# Tuning the density of TaW5Mo2 (Pm) through the biaxial strain in the (010) plane

The aim of this part of the work was to locate the biaxial strain in the (010) plane for which the density of TaW5Mo2 (Pm) equals 16.280 g/cm³ within a tolerance of 0.030 g/cm³. The calculations were carried out with MACE-MPA-0 in MACE 0.3.16. Since runs are possible only at -2, -1, 0, +1 and +2 %, the answer is restricted to these values.

The search started from 0 %, which gives a value of 16.536 g/cm³.

It is known that stretching a crystal usually lowers its density. As the current result was too high, this pointed to +1 % as the next setting, and the run there gave 16.371 g/cm³.

The straight line defined by the last two results crosses the target at approximately +1.6 %, so the next run was made at +2 %, the nearest available setting. It yields 16.206 g/cm³.

Between the neighbouring settings +1 % and +2 % the result passes the target of 16.280 g/cm³, yet neither setting gives a value within the tolerance, so the search concluded without a match. The nearer result belongs to +2 % (16.206 g/cm³), and interpolating linearly suggests the target would be met at about +1.6 %.